Problem: find the pressure for which the volume per atom of H4CN2O (P-42_1m) equals 8.8 Å³ within a tolerance of 0.1 Å³. Calculations use r2SCAN+D3(BJ) in the unnamed plane-wave code. Consider only 0, 2, 4 and 6 GPa, since runs at any other setting are not possible here.

At 6 GPa, the calculation yields 7.3 Å³. The current result is too low. It is known that pressure lowers the volume per atom. The search therefore moves to 4 GPa, which gives 7.6 Å³.

The change was in the right direction but insufficient. Continuing to 2 GPa gives 8.1 Å³. The line through the two most recent results meets the target at roughly -0.8 GPa. Rounded to an available setting, this is 0 GPa, giving 8.8 Å³. Since this agrees with the target 8.8 Å³ within the tolerance, the search stops here.